Target: a volume per atom of 10.798 Å³ (within 0.040 Å³) for La2MnAlO6 (P4/mmm). The pressure is varied and each setting is calculated with SevenNet-0 in SevenNet. The answer is limited to the computed settings, which are 0, 4, 8 and 16 GPa.

The first run, at 0 GPa, gives 11.703 Å³. The value so far is too high. Since pressure lowers the volume per atom, the next run uses 4 GPa, which gives 11.451 Å³. Drawing a straight line through the last two runs puts the target near 14.4 GPa. The closest available setting is 16 GPa, which gives 10.813 Å³. The result meets the target of 10.798 Å³ within the tolerance. The search is complete.